Identifying, among crystals that contain fluorine, a crystal with the required volume per atom

Which of 13 crystals that contain fluorine attains a volume per atom of 28.49 Å³, within a tolerance of 0.30 Å³? Candidates are calculated in turn, at the PET-MAD-S 1.6 level in UPET 0.3.1. The candidates, together with their mean atomic mass, already known, are set out below.

```
candidate           mean atomic mass (u)
Na4TlBrF4 (R-3m)                    45.2
BaSrBr2F2 (R-3m)                    70.5
CaF2 (rutile)                       26.0
Cu2PF (P-4m2)                       44.3
La2AsClF2 (P4mm)                    71.0
CaF2 (Pmc2_1)                       26.0
Na2CuBiF6 (P4/mmm)                  43.2
MgPdPt2N3F3 (Pm)                    62.0
InOF (R-3m)                         49.9
Cs3Bi2AsF18 (P-3)                   51.4
Ba2Sn2N3F3 (Cm)                     61.1
Cs2SnF6 (P-3m1)                     55.4
GaInF6 (R-3)                        37.3
```

The choice is guided by earlier results for crystals that contain fluorine, in which the volume per atom is mostly larger where the mean atomic mass is higher.

We begin with CaF2 (Pmc2_1), which gives 14.08 Å³. Being too low, the result points towards a higher mean atomic mass. The choice falls on BaSrBr2F2 (70.5 u), which gives 28.62 Å³. The result agrees with the target of 28.49 Å³ to within the tolerance, so this crystal is the one required.